Selection of crystals that contain zirconium by minimum direct gap

The search seeks, among 13 crystals that contain zirconium, one with a minimum direct gap of 0.832 eV to within 0.200 eV, calculating each candidate in turn with PBE in GPAW 26.7.0.

The formation energy of each candidate, known from earlier calculations, is listed below.

| candidate | formation energy (eV/atom) |
|---|---|
| Sr3Zr2HfO9 (P4/mmm) | -3.27 |
| Zr2SiGeO8 (Cmm2) | -2.62 |
| ZrHfSi2O8 (I-4m2) | -3.10 |
| ZrHf3S8 (Pmm2) | -1.32 |
| ZrTi2Pb3O9 (Cmm2) | -2.36 |
| Zr3HfS8 (Pmm2) | -1.35 |
| Zr2Si2SO7 (Cm) | -2.71 |
| Sr2ZrTiO6 (I4/m) | -3.20 |
| Zr2SiGeO8 (Pmmm) | -2.60 |
| SrZrAl2O6 (P4/mmm) | -2.87 |
| K2CaZrO4 (F-43m) | -2.28 |
| Zr2HfTiS8 (C222) | -1.38 |
| BaZrSi3O9 (P-6c2) | -2.98 |

For crystals that contain zirconium, earlier results indicate that the minimum direct gap mostly falls as the formation energy rises: a higher formation energy usually means a smaller minimum direct gap. This informs the selection.

The first calculation, of Sr3Zr2HfO9, yields 3.699 eV. Too high, so the search turns to a higher formation energy, choosing K2CaZrO4 (-2.28 eV/atom), which gives 1.569 eV. To lower the result, Zr3HfS8, with a higher formation energy of -1.35 eV/atom, is calculated next: 0.953 eV. It is thus the crystal sought, found after three runs.